### Crystals of space group Pm: a search by band gap

Task: among 11 crystals of space group Pm, find one with a band gap of 2.017 eV, within 0.100 eV. Each candidate is calculated in turn with GLLB-SC in GPAW. Relaxation of the structures was done earlier, with PBEsol. The mean atomic mass of each candidate is already known:

| candidate | mean atomic mass (u) |
|---|---|
| ZnCdHg2S4 | 88 |
| Cd4SeS3 | 78 |
| AlGaIn2P4 | 56 |
| Hf2Si2GeSnN8 | 51 |
| GaAl3N4 | 26 |
| Ge4Te3S | 88 |
| SiGe5N8 | 36 |
| Zr2SiN4 | 38 |
| MgCd2HgSe2S2 | 84 |
| Si9Ge7 | 48 |
| BiSbTe2S | 124 |

Earlier results for crystals of space group Pm help here. In these, the band gap is mostly smaller when the mean atomic mass is higher.

1. The first candidate is AlGaIn2P4. Its band gap comes out as 2.335 eV.
2. Too high. Next is Cd4SeS3, whose mean atomic mass is higher (78 u). The result is 2.071 eV.

This crystal fits. The search stops here.